# Searching among crystals that contain aluminium for a target effective electron mass

Looking for an effective electron mass of 0.43 mₑ within 0.02 mₑ among 13 crystals that contain aluminium, calculating one candidate at a time with LDA in GPAW. Before these calculations, all structures had been relaxed with r2SCAN. From earlier calculations we already know the minimum direct gap for every candidate. Here they are:

| candidate | structure | minimum direct gap (eV) |
|---|---|---|
| Al6As5P | Pm | 1.33 |
| YAl3O6 | R3 | 5.04 |
| SrZrAl2O6 | I-42m | 2.77 |
| Al3Sb2As | I-4m2 | 0.85 |
| AlIn3AsP3 | P3m1 | 0.41 |
| Al4AsP3 | Amm2 | 1.38 |
| AlGa3O6 | R3 | 3.54 |
| AlGaCdTe4 | I-4 | 1.38 |
| AlB2PN2 | I-4m2 | 1.32 |
| GaAlN2 | Pca2_1 | 3.14 |
| LuAl3O6 | R3 | 5.09 |
| Al2InSb3 | Imm2 | 0.59 |
| AlAg2BS4 | I-4 | 2.02 |

Among crystals that contain aluminium, a larger minimum direct gap mostly goes with a larger effective electron mass in earlier results. We use that to guide the choice.

Run 1 is GaAlN2, and the effective electron mass comes out as 0.26 mₑ. Below target. Next is AlGa3O6, with a larger minimum direct gap (3.54 eV). Result: 0.28 mₑ. That falls short. Trying a larger minimum direct gap with YAl3O6 (5.04 eV) gives 0.44 mₑ. This one fits 0.43 mₑ within the tolerance, so the search ends here after three runs.